**Share of Hf replaced by Zr needed for a given formation energy in BaSrHf2O6 (Cmcm)**

Which share of Hf replaced by Zr gives BaSrHf2O6 (Cmcm) a formation energy of -3.321 eV/atom, within 0.004 eV/atom? Runs with PBE in VASP 6.6.1 settle it. The available settings are 0, 25, 50, 75 and 100 %, and no others can be run.

The search starts at 0 %, with a result of -3.397 eV/atom. Starting at the extreme setting left a value that is too low. Every remaining setting lies on one side. The next run uses 25 % and gives -3.375 eV/atom. A straight line through the last two runs reaches the target at about 86 %. The nearest available setting is 75 %, which gives -3.331 eV/atom. The step helped but not enough. Going further, to 100 %, gives -3.310 eV/atom. Between 75 % and 100 % the result crosses -3.321 eV/atom, yet neither setting lands within the tolerance. No setting in between is available. The nearest result is -3.331 eV/atom, from 75 %. Interpolating linearly gives about 87 %.